Which of 8 crystals of the WC type has a lattice parameter c within 0.1000 Å of 4.8423 Å? Candidates are calculated one by one with PET-MAD-S 1.6 in UPET 0.3.1. The following table gives the known mean atomic mass of each candidate.

\begin{tabular}{lr}
\hline
candidate & mean atomic mass (u) \\
\hline
HfTi & 113 \\
ZnAl & 46 \\
VC & 31 \\
AlIn & 71 \\
CrN & 33 \\
ZrHf & 135 \\
LiAl & 17 \\
WN & 99 \\
\hline
\end{tabular}

To steer the search, the trend from earlier results for crystals of the WC type is used. Where the mean atomic mass is higher, the lattice parameter c is mostly larger as well. The first candidate is CrN, with a lattice parameter c of 2.5865 Å. The value falls short of the target, so the search moves to a higher mean atomic mass. HfTi, at 113 u, gives 4.8671 Å. The result matches the target of 4.8423 Å within the tolerance, so this crystal is the one sought.